## Adjusting strain along [110] under uniaxial stress to reach a target maximum zone-centre phonon frequency without LO shift in Sc2AlN3 (I4/mmm)

Calculations at the PBE level in the unnamed code are used here to find at which strain along [110] under uniaxial stress the maximum zone-centre phonon frequency without LO shift of Sc2AlN3 (I4/mmm) equals 707.8 cm⁻¹, within 0.4 cm⁻¹. For now, the runs are limited to the settings 0, +1, +2 and +3 %.

At 0 %, the first result is 699.6 cm⁻¹. Too low at the extreme setting means the remaining settings are all on one side. The next run uses +2 % and returns 705.4 cm⁻¹.

A straight line through the last two runs reaches the target at about +2.8 %. The nearest available setting is +3 %, which gives 708.1 cm⁻¹. Here the result falls within the tolerance around the target 707.8 cm⁻¹, and the search ends.